The goal is to find the shear strain between [110] and [001] that brings the mean nearest-neighbour distance of EuPb3 (P4/mmm) to 3.3586 Å, with a tolerance of 0.0030 Å. Each run is a PBEsol calculation in VASP 6.6.1. You can only run the calculation at the following settings: 0, +1.8, +3.6 and +5.4 %.

We start at 0 % and get 3.4238 Å.

Our first run sat at the end of the range of settings, and its value came out too high. Only settings on one side remain, so we try +3.6 % next, which gives 3.3804 Å.

A straight line through the last two runs reaches the target at about +5.4 %. The nearest available setting is +5.4 %, which gives 3.3588 Å.

That meets the target of 3.3586 Å within the tolerance, and the search ends.